Calculations with PBE in SIESTA 5.4.2 were used to determine the pressure for which Al8Sn3C3 (C2/m) reaches a lattice parameter a of 22.338 Å, within 0.040 Å. The available runs are restricted to 0, 2.5, 5 and 7.5 GPa, and intermediate settings were not computed.

At 2.5 GPa, the starting point, the result is 21.957 Å. The value so far is too low, and since pressure usually shortens the lattice parameters, the next run moved to 0 GPa, which gave 22.318 Å. The result falls within the tolerance, so no further runs are needed. In total the search took two runs.